Finding the pressure that gives KYS2 (R-3m) the wanted band gap

Using GPAW with PBEsol, I looked for the pressure at which the band gap of KYS2 (R-3m) came to 1.987 eV, allowing a deviation of 0.010 eV. I was limited to runs at 0, 2, 4 and 6 GPa, so no intermediate settings were tried.

The first run, at 0 GPa, gave 2.168 eV. The result from the first run, made at an end setting, was too high. Because no setting existed past that end, the search could only continue in one direction, and 4 GPa gave 1.986 eV.

Since that was close enough to 1.987 eV, no further runs were needed. If one interpolates between the runs, 1.987 eV exactly would fall at about 3.98 GPa.